**Selecting from crystals of three elements by Debye temperature**

We look for a crystal with a Debye temperature of 177 K within 20 K among 9 crystals of three elements. Each candidate gets its own PBE+D3 calculation in VASP. The mean atomic mass is known beforehand for every candidate, as the table shows.

<table>
<tr><th>candidate</th><th>structure</th><th>mean atomic mass (u)</th></tr>
<tr><td>CsPbCl3</td><td>cubic perovskite</td><td>89.3</td></tr>
<tr><td>CsCuCl3</td><td>cubic perovskite</td><td>60.6</td></tr>
<tr><td>Al3SbAs2</td><td>I-4m2</td><td>58.8</td></tr>
<tr><td>ZnSiN2</td><td>R-3m</td><td>30.4</td></tr>
<tr><td>CsHgCl3</td><td>cubic perovskite</td><td>88.0</td></tr>
<tr><td>Zn2TeS</td><td>P-4m2</td><td>72.6</td></tr>
<tr><td>CsCaCl3</td><td>cubic perovskite</td><td>55.9</td></tr>
<tr><td>LiAsSe2</td><td>C2/m</td><td>60.0</td></tr>
<tr><td>ZnGeN2</td><td>R-3m</td><td>41.5</td></tr>
</table>

We let earlier results guide the choice: for crystals of three elements, the Debye temperature is mostly lower where the mean atomic mass is higher.

The first candidate is LiAsSe2, and its Debye temperature comes out as 241 K.

The result exceeds the target. Next comes CsCuCl3, whose mean atomic mass is higher at 60.6 u, and it yields 244 K.

CsCuCl3 goes against the rule of thumb and moves away from the target. The mean atomic mass alone does not decide, and we go on. Since the value is too high, we choose Zn2TeS, with a higher mean atomic mass of 72.6 u, and obtain 266 K.

The rule of thumb fails for Zn2TeS: its result moves away from the target. The mean atomic mass is not all that counts, and the search continues. Since the value is too high, we choose CsHgCl3, with a higher mean atomic mass of 88.0 u, and obtain 175 K.

With this the target 177 K is reached, and this crystal is our answer. The search uses four runs.